**Notes on biaxial strain in the (110) plane and the target volume per atom of CuCl (zinc blende)**

Target: a volume per atom of 19.68 Å³ for CuCl (zinc blende), within 0.02 Å³. To get there, the biaxial strain in the (110) plane is changed and each run is calculated in Quantum ESPRESSO with PBE. We can set up runs at -1.5, -0.75, 0, +0.75 and +1.5 % and at no other setting.

Beginning with 0 %, the value comes out at 19.91 Å³. So far the value is too high. Known from physics: stretching a crystal usually gives it more volume. Next run uses -0.75 % and gives 19.79 Å³. The last two runs, joined by a straight line, put the target near -1.44 %. Next is -1.5 %, the nearest available, with 19.67 Å³. This meets the target of 19.68 Å³. Search ends.